The question is which biaxial strain in the (0001) plane brings the band gap of Si5Ge3 (P3m1) to 0.596 eV, within 0.008 eV. Each run uses G0W0@PBE in VASP 6.6.1. Structural relaxation used a different method, PBE. The search is limited to runs at -3, -2, -1 and 0 %.

At 0 %, the result is 0.671 eV.

The first run used the extreme setting and gave a value that is too high, so only settings on one side remain. The next is −2 %, which gives 0.602 eV.

That meets the target: at −2 %, the result is 0.602 eV, against 0.596 eV, after two runs.